Which of 13 crystals of space group Pmm2 reaches a Debye temperature of 571 K, within 20 K? We answer by computing candidates in turn with PET-OMat-S in UPET.

The table gives the volume per atom of the candidates, taken from earlier calculations.

```json
[
  {"candidate": "Nb3AlAgMo3", "volume per atom (Å³)": 16.84},
  {"candidate": "CoCuAg2", "volume per atom (Å³)": 14.77},
  {"candidate": "Ni3Pd2PtRu2", "volume per atom (Å³)": 13.35},
  {"candidate": "PtIrSi2", "volume per atom (Å³)": 14.41},
  {"candidate": "SrCaAsI", "volume per atom (Å³)": 45.47},
  {"candidate": "MgGaB2C2", "volume per atom (Å³)": 10.87},
  {"candidate": "GaBAsP", "volume per atom (Å³)": 17.15},
  {"candidate": "Nb3AlNiMo3", "volume per atom (Å³)": 16.03},
  {"candidate": "Nb2NiPt", "volume per atom (Å³)": 15.63},
  {"candidate": "FeCuAuPt", "volume per atom (Å³)": 14.49},
  {"candidate": "Hg4TeSeS2", "volume per atom (Å³)": 30.29},
  {"candidate": "GaInAsP", "volume per atom (Å³)": 25.06},
  {"candidate": "MgZnFeNi", "volume per atom (Å³)": 13.55}
]
```

Previous results on crystals of space group Pmm2 indicate that the Debye temperature is mostly lower where the volume per atom is larger. The search relies on this trend.

SrCaAsI is calculated first. The result is 101 K.

The result undershoots. A smaller volume per atom should help, so we take CoCuAg2 (14.77 Å³). It returns 249 K.

Since the value is below the target, we try MgGaB2C2, with a smaller volume per atom of 10.87 Å³. This gives 600 K.

Fitting a straight line to the last two results gives a volume per atom of about 11.19 Å³. Of the candidates left, Ni3Pd2PtRu2 lies closest with 13.35 Å³. The calculation returns 367 K.

The search ends without a match. The results so far and the search rule place the wanted crystal at a volume per atom between 10.87 Å³ and 13.35 Å³. No untried candidate has a volume per atom in that range. The closest result was that of MgGaB2C2, at 600 K.